# Selecting from sheets that contain tin by energy above the bulk

The question is which of 12 sheets that contain tin has an energy above the bulk of 0.492 J/m² within 0.010 J/m². To answer it, we calculate the energy above the bulk with LDA in CP2K 2026.2, taking the candidates one by one.

Before starting, we list the mean nearest-neighbour distance of each candidate, which is known from earlier calculations.

```
candidate	form	mean nearest-neighbour distance (Å)
ZrTiSn2S8	2 layers	2.4388
Ti3SnSe8	2 layers	2.5350
ZrSnS4	single layer	2.5268
MgSnO2	single layer	2.0231
SnO	4 layers	2.2074
ZrSnSe3S	2 layers	2.6020
Sn3PbO4	single layer	2.1811
ZrSnSe4	2 layers	2.6637
VSnS4	single layer	2.3784
TiSn2Se2S4	2 layers	2.4903
SnSeS	5 layers	2.6141
TiSnS4	2 layers	2.4300
```

Our choice is guided by earlier results for sheets that contain tin, in which a larger mean nearest-neighbour distance mostly went along with a lower energy above the bulk.

The search opens with VSnS4, whose calculated energy above the bulk is 0.364 J/m².

As the last result is too low, we pick Sn3PbO4, whose mean nearest-neighbour distance of 2.1811 Å is smaller, and find 0.486 J/m².

With this result inside the tolerance, we have found the crystal we were looking for.